Which of 13 crystals that contain magnesium has a density of 14.812 g/cm³, within 0.100 g/cm³? We answer this one candidate at a time. Each calculation uses PBEsol in VASP.

The table below lists the known mean atomic mass of each candidate.

```
candidate       structure  mean atomic mass (u)
Mg3Pb2As2O2        I4/mmm                 74.35
Mg3Be            P6_3/mmc                 20.48
MgTi6AlC2          P4/mmm                 36.25
NaMgPt4               P-6                137.94
MgTi4MnO8           F-43m                 28.48
Mg2ZnCdO4            P3m1                 36.30
SrMgMoPbO6            I-4                 51.11
MgPb2TeSe2          P-3m1                120.71
MgZn2Al3Sb3Te3         Cm                 82.01
MgPbSe2              R-3m                 97.36
MgZrInC             P-6m2                 60.59
Mg5Zn3Se7S            R3m                 56.41
Mg2Ni3P              R-3m                 42.61
```

For crystals that contain magnesium, mean atomic masses and densities mostly rise together in earlier results. So a higher mean atomic mass points to a higher density. The choice follows this rule.

1. The first candidate is MgZrInC. Its density comes out as 5.581 g/cm³.
2. Too low. The next candidate needs a higher mean atomic mass. We take NaMgPt4, at 137.94 u. The result is 14.850 g/cm³.

This crystal is the one we were looking for. The search ends.